A search was undertaken among 13 crystals that contain indium for a volume per atom of 13.58 Å³, within 0.80 Å³. Candidates are treated individually, with PBE in SIESTA. The known values of mean atomic mass for the candidates are collected in the table below.

```
candidate,mean atomic mass (u)
InCdAg2 (Pmm2),111
AlGaInP3 (Cm),51
In4SbAs2P (Pmm2),95
GaIn2BSb4 (R3m),100
AlInP2 (R-3m),51
In4P3N (P-43m),71
NaInSi2O6 (C2/c),29
NbInN2 (P4/mmm),59
GaInP2 (P3m1),62
NaInSO (Pmm2),46
In2Sn (antifluorite),116
Al3InSb4 (P-43m),85
AlIn6Sb2As5 (Cm),95
```

Among crystals that contain indium, earlier results indicate that a higher mean atomic mass mostly goes with a larger volume per atom. The selection of candidates is guided accordingly.

The first candidate is In4SbAs2P, whose volume per atom comes out as 30.67 Å³. As the value is too high, the search moved to a lower mean atomic mass, taking NaInSi2O6 (29 u). The outcome was 12.07 Å³. The last result is too low, so a crystal with a higher mean atomic mass was taken next: AlGaInP3, with a mean atomic mass of 51 u. It gave 22.81 Å³. The last result is too high, so a crystal with a lower mean atomic mass was taken next: NaInSO, with a mean atomic mass of 46 u. It gave 21.53 Å³. The search is complete, and it has not produced a match. Taking the results to date and the guiding rule into account, the mean atomic mass of the wanted crystal should be between 29 u and 46 u. The untried candidates do not include any with a value in that interval. The closest result obtained was 12.07 Å³, for NaInSi2O6.